This search targets an electronic permittivity of 2.711 (within 0.100) among 8 crystals of space group Pnma. I calculate candidates one by one with PBE in VASP 6.6.1.

The band gap of each candidate is known from earlier calculations and is listed in the table below.

```
candidate	band gap (eV)
NaTaO3	2.62
SrH2	3.13
GeO2	2.71
BiSeCl	1.57
Mg3PN	1.61
SrF2	6.97
YAlO3	5.64
Li2HIO	4.34
```

In earlier results for crystals of space group Pnma, candidates with a larger band gap mostly showed a lower electronic permittivity. I choose the next candidate accordingly. A first calculation for GeO2 yields 3.499. With the result above the target, I move to SrH2, whose band gap of 3.13 eV is larger. The calculation gives 4.090. Against expectation, SrH2 moves the result away from the target. The band gap clearly does not tell the whole story. With the result above the target, I move to Li2HIO, whose band gap of 4.34 eV is larger. The calculation gives 2.765. This crystal matches the target of 2.711 within the tolerance, so it is the one I was looking for. The search took three runs.